Target: a lattice parameter a of 8.734 Å for Ni7Pt (C2/m), within 0.007 Å. The setting varied is share of Ni replaced by Pd, and each run is carried out with PBEsol in the unnamed plane-wave code. Only the settings 0, 3.57, 7.14 and 14.29 % are available for runs in this workflow.

At 3.57 %, the initial run yields 8.704 Å. Since the value is too low and one run gives no sense of direction, 14.29 % is tried next. The result is 8.804 Å. The last two runs, joined by a straight line, point to about 6.8 %. Running at the nearest available setting, 7.14 %, gives 8.735 Å. With this value inside the tolerance, the workflow finishes.